Finding the thickness of a film with (110) faces that gives ZnTe (zinc blende) a wanted band gap

Question: what thickness of a film with (110) faces gives ZnTe (zinc blende) a band gap of 1.71 eV, within 0.04 eV? Runs at several settings with PBE in GPAW 26.7.0 answer it. These values rest on structures relaxed earlier with PBEsol. Only the following settings can be run: 4.3, 8.6, 13 and 17.3 Å.

A first calculation at 4.3 Å gives 2.49 eV. First run: extreme setting, value too high. Only the settings on one side remain, so 13 Å comes next. Result: 1.78 eV. The value came closer but is still short of the target, so we continue to 17.3 Å and get 1.69 eV. With this, the target 1.71 eV is met within the tolerance. The search is complete.